Finding the pressure that gives TaMoSe4 (P2/m) a wanted density

Here we search for the pressure that gives TaMoSe4 (P2/m) a density of 8.05 g/cm³, within 0.01 g/cm³, using rev-vdW-DF2 in VASP. The choice is limited to 0, 0.5, 1 and 1.5 GPa, the only settings at which runs can be made.

The first run, at 0 GPa, gives 7.80 g/cm³. The value is too low. Since pressure raises the density, the next setting to try is 0.5 GPa, which gives 7.89 g/cm³. From the last two runs, a linear estimate puts the target at about 1.39 GPa. At 1.5 GPa, the nearest available setting, the result is 8.06 g/cm³. That is close enough to 8.05 g/cm³, so we stop.

All runs described so far are collected in the following table in the order of calculation.

```
pressure (GPa)  density (g/cm³)
0                          7.80
0.5                        7.89
1.5                        8.06
```